In this protocol the biaxial strain in the (0001) plane is varied until the maximum atomic spin moment of VSnSe4 (P3m1), calculated with PBE+D3(BJ) in GPAW 26.7.0, matches 1.23 μB within 0.01 μB. Runs are available at -3, -2, -1 and 0 % and at no other setting.

The search opens with a run at 0 %, which gives 1.27 μB.

With the first run placed at the outermost setting and its result above the target, every remaining candidate lies on one side. The next step is -1 %, and it gives 1.23 μB. That is close enough to the target, so the search stops at this point, having taken two runs.